Calculations with LDA in CP2K were used to determine the biaxial strain in its plane at which Sb2Te3 (single layer) attains an electron affinity of 4.7 eV, within 0.1 eV. Only the settings -3, -1.5, 0, +1.5 and +3 % are accessible in the present set of runs.

Starting from 0 %, we obtain 4.5 eV. Being too low, the result alone does not indicate the way to go, so we tried +3 % next and obtained 4.9 eV. The linear estimate from the last two runs is about +1.5 %. Choosing the nearest setting, +1.5 %, gives 4.7 eV. The result agrees with the target of 4.7 eV within the tolerance, so the search stopped here.